## BPO4 (I-4): minimum direct gap against biaxial strain in the (110) plane

At which biaxial strain in the (110) plane does the minimum direct gap of BPO4 (I-4) reach 8.28 eV, to within 0.01 eV? Calculations with r2SCAN in GPAW answer this. Calculations are limited to 0, +0.5, +1 and +1.5 %.

A first run is made at 0 %. It gives 8.48 eV. The first run used the setting at one end of the range, and its value was too high. Only settings on one side remain, so +0.5 % is next. It gives 8.41 eV. On a linear estimate the target lies at about +1.43 %. The nearest setting that can be used is +1.5 %. It gives 8.28 eV. This lies close enough to the target of 8.28 eV, and the search stops after three runs.

All runs described above, in the order they were made:

```
strain (%),minimum direct gap (eV)
0,8.48
0.5,8.41
1.5,8.28
```